It is to be found which of 13 films with (110) faces that contain oxygen reaches an electron affinity of 5.802 eV to within 0.100 eV. For this, LDA calculations in Quantum ESPRESSO are run on one candidate at a time.

Values of band gap from earlier calculations are given below for each candidate.

```
candidate      crystal structure                     film  band gap (eV)
Cu3AgO2(110)                Cmce                    8.7 Å            0.3
HfSiO4(110)             I4_1/amd                    4.6 Å            4.0
MgCd3O4(110)                   –  14 Å, Mg at the surface            0.4
HfO2(110)                 rutile                    6.8 Å            4.0
MgV2O6(110)                 C2/m                    6.4 Å            2.6
CsKO(110)           half-Heusler                    4.7 Å            1.1
In2Si2O7(110)               C2/m                    5.1 Å            2.2
MgO(110)                       –   8 Å, Mg at the surface            2.9
Si4SeO7(110)                   –  12 Å, Se at the surface            2.4
Si4SO7(110)                    –   12 Å, S at the surface            3.0
SiO2(110)                 C222_1                    4.3 Å            5.5
TiO2(110)               P4_2/mnm                    6.4 Å            2.4
CdO(110)                       –  14 Å, Cd at the surface            0.2
```

Among films with (110) faces that contain oxygen, a larger band gap has mostly been found together with a smaller electron affinity in earlier results. The choice of the next candidate is guided by this.

A first calculation was made for HfO2(110), giving 3.857 eV. Since the result was too low, In2Si2O7(110) was chosen next for its smaller band gap of 2.2 eV. A value of 5.365 eV was obtained. According to a straight line through the last two results, a band gap of about 1.7 eV is needed. The nearest remaining candidate, CsKO(110) (1.1 eV), gave 1.438 eV. The result for CsKO(110) moved away from the target, against the rule of thumb, so the band gap is evidently not all that counts. The search was continued. To bring the result up, a candidate with a smaller band gap is needed. The next calculation is for CdO(110), with a band gap of 0.2 eV, and gives 5.793 eV. This is the crystal that was looked for, and no further candidates are examined. In total, four runs were required.